**Finding the pressure that gives Sb4Te3Se3 (C2/m) a wanted lattice parameter c**

At which pressure does the lattice parameter c of Sb4Te3Se3 (C2/m) reach 7.068 Å, within 0.010 Å? To answer this, calculations with PBE+D3(BJ) in the unnamed plane-wave code are run at several settings. Runs can be made at 0, 1.5, 3 and 6 GPa, but not at values in between or beyond these.

At 0 GPa, the initial run gives a value of 7.131 Å. The result up to this point is too high. It is known that pressure usually shortens the lattice parameters, so the setting has to be shifted accordingly, and with 3 GPa the calculation gives 7.005 Å.

The linear estimate based on the two most recent runs is about 1.5 GPa. Since 1.5 GPa is the nearest setting available, we calculate there and find 7.068 Å. That is within the tolerance around the target of 7.068 Å, which brings the search to an end.